The question is which of 14 crystals of space group Pa-3 has a volume per atom of 21.70 Å³, within 0.40 Å³. The volume per atom is calculated with optB88-vdW in CP2K, for one candidate at a time.

For each candidate, the known mean atomic mass is listed below.

| candidate | mean atomic mass (u) |
|---|---|
| PdP2 | 56.1 |
| HfSe2 | 112.1 |
| GeS2 | 45.6 |
| PdTe2 | 120.5 |
| CdS2 | 58.8 |
| PdSb2 | 116.6 |
| PtS2 | 86.4 |
| SnS2 | 60.9 |
| GaSb2 | 104.4 |
| PtP2 | 85.7 |
| RuSe2 | 86.3 |
| MgO2 | 18.8 |
| HfS2 | 80.9 |
| TaSe2 | 113.0 |

Earlier results for crystals of space group Pa-3 show that those with a higher mean atomic mass mostly have a larger volume per atom. This guides the choice. The search starts with PdSb2. It gives 24.62 Å³. This is too high. So the next candidate should have a lower mean atomic mass. It is GaSb2, with a mean atomic mass of 104.4 u. It gives 28.40 Å³. Against the rule of thumb, GaSb2 moved the result away from the target. So the mean atomic mass is only a rough guide. The search goes on. Since the result lies above the target, the next candidate should have a lower mean atomic mass. The choice is SnS2 (60.9 u), giving 22.37 Å³. A linear estimate from the last two results places the target near a mean atomic mass of 56.1 u. The closest remaining candidate is PdP2 (56.1 u). It gives 16.30 Å³. The result is too low. The next candidate is CdS2, with a higher mean atomic mass of 58.8 u. It gives 21.89 Å³. So this crystal meets the target of 21.70 Å³. The search stops.